Crystals that contain niobium: matching a target mean nearest-neighbour distance

The task is to find which of 13 crystals that contain niobium has a mean nearest-neighbour distance of 2.42 Å, within 0.01 Å. The mean nearest-neighbour distance is calculated for one candidate at a time, with PBE+D3(BJ) in VASP 6.6.1. Each candidate's mean atomic mass is given in the following table.

| candidate | mean atomic mass (u) |
|---|---|
| NbSbBr (P3m1) | 98 |
| NbF5 (I4/m) | 31 |
| NbMoSeS3 (P-6m2) | 61 |
| NbAlBi2Cl2 (P2/m) | 101 |
| NbBiAs2Cl2 (P-6m2) | 87 |
| NbMoS4 (Cm) | 53 |
| HfNbMoS6 (P3m1) | 62 |
| NbInP2Br2 (Pm) | 72 |
| TaNbSe2S2 (P-6m2) | 83 |
| NbReSe3S (P3m1) | 91 |
| NbInS4 (P-6m2) | 56 |
| NbReS4 (P-6m2) | 68 |
| TaNbS4 (P-3m1) | 67 |

Among crystals that contain niobium, a higher mean atomic mass mostly goes with a larger mean nearest-neighbour distance. Earlier results show this. The choice of candidate follows from it.

NbBiAs2Cl2 is calculated first. Its mean nearest-neighbour distance is 2.85 Å.

This lies above the target. The search moves to a lower mean atomic mass. The candidate is NbMoS4 (53 u), and it gives 2.42 Å.

This is the crystal sought. The search is complete.